## Finding a target maximum zone-centre phonon frequency without LO shift within crystals that contain indium

We search 11 crystals that contain indium for one with a maximum zone-centre phonon frequency without LO shift of 223 cm⁻¹ to within 10 cm⁻¹. Candidates are calculated one after another using PBE in CP2K.

The table below lists the known mean atomic mass of every candidate.

| candidate | mean atomic mass (u) |
|---|---|
| AlGaIn2O6 (R3) | 42.2 |
| AlGa2In2Sb5 (R3m) | 100.5 |
| ScInO3 (R3c) | 41.6 |
| GaIn3Sb2P2 (Cmm2) | 90.0 |
| GaInSbAs (P222_1) | 95.3 |
| InBN2 (R-3m) | 38.4 |
| Al2GaInNi4 (Pmmm) | 59.2 |
| SrIn2Si2 (I4/mmm) | 74.7 |
| TaInC2 (P6_3mc) | 79.9 |
| In3SbP2 (I-4m2) | 88.0 |
| Ga2InSbP2 (Imm2) | 73.0 |

The choice of the next candidate follows a tendency seen in earlier results for crystals that contain indium, where a higher mean atomic mass mostly goes with a lower maximum zone-centre phonon frequency without LO shift.

The search begins with Al2GaInNi4. Its maximum zone-centre phonon frequency without LO shift is 334 cm⁻¹. This is too high, so a crystal with a higher mean atomic mass comes next: Ga2InSbP2, whose mean atomic mass is 73.0 u. It gives 340 cm⁻¹. Contrary to the rule of thumb, Ga2InSbP2 takes the result further from the target. The mean atomic mass evidently does not decide alone, and we continue. Since the result is too high, the next candidate should have a higher mean atomic mass. We choose In3SbP2, with 88.0 u, and obtain 289 cm⁻¹. Because this is too high, the search moves to GaInSbAs, a crystal with a higher mean atomic mass of 95.3 u. Its result is 219 cm⁻¹. This crystal is therefore the one that was sought, and the search ends after four runs.